Calculations with PET-OMAD-S in UPET were used to find the pressure at which NbO (Pm-3m) attains a Debye temperature of 592 K, within 1 K. The settings available for the runs are limited to 0, 1.5, 3 and 6 GPa.

The first run, at 3 GPa, gave 583 K. As the value was too low and the direction of change was not yet known, a second run was made at 0 GPa. It gave 574 K. According to a straight line through the two latest results, the target lies at about 6.0 GPa. At 6 GPa, the nearest possible setting, 592 K was obtained. The target of 592 K was thus met within the tolerance, and no further runs were made.